Which of 13 crystals of four elements has a minimum direct gap of 3.19 eV, within 0.10 eV? The minimum direct gap is calculated with PBE in the unnamed code for one candidate at a time. The following table reports the mean nearest-neighbour distance of each candidate from earlier calculations.

| candidate | mean nearest-neighbour distance (Å) |
|---|---|
| Sc3AlGa2N6 (Cm) | 1.9873 |
| LaGaB2O6 (R3) | 1.5533 |
| Mg4Cu4AsP3 (P-43m) | 2.5363 |
| SrCa2Zr3O9 (P4/mmm) | 2.2400 |
| KLaTi2O6 (Pmm2) | 2.0602 |
| SrCaAg4O4 (C2) | 2.1361 |
| Rb2SnPbI6 (P4/mmm) | 3.4092 |
| K4TaSbO6 (P3) | 2.2061 |
| Al2In2AsP3 (Amm2) | 2.4563 |
| NaZr2HO5 (Cm) | 1.8285 |
| CaZrSeC (P3m1) | 2.2688 |
| ZrHfTi2O8 (Pmmm) | 2.0183 |
| Ba2SrZr3O9 (Cmmm) | 2.2715 |

Within crystals of four elements, earlier results link a larger mean nearest-neighbour distance to a smaller value of minimum direct gap in most cases. The candidates are chosen accordingly.

1. Starting with Mg4Cu4AsP3, the minimum direct gap is found to be 0.50 eV.
2. Too low a value calls for a smaller mean nearest-neighbour distance, so LaGaB2O6 (1.5533 Å) follows. It gives 3.66 eV.
3. A linear estimate from the last two results puts the target near a mean nearest-neighbour distance of 1.6995 Å. The nearest remaining candidate is NaZr2HO5 (1.8285 Å), which yields 3.29 eV.

The crystal therefore meets the requirement, and no further candidate is examined.